At which biaxial strain in the (0001) plane does the maximum atomic spin moment of VSeS (P3m1) reach 0.748 μB, give or take 0.007 μB? Calculations with PBE+D3(BJ) in VASP can answer that. Runs are possible at -2, -1, 0, +1 and +2 %, and at no other settings.

The first run, at 0 %, gives 0.774 μB. That is too high, and a single run does not show which way to go, so the next run is at -2 %. It gives 0.708 μB. Drawing a straight line through the last two results puts the target near -0.8 %. We take -1 %, the closest setting on offer, and get 0.746 μB. This is close enough to the target of 0.748 μB, and the search stops.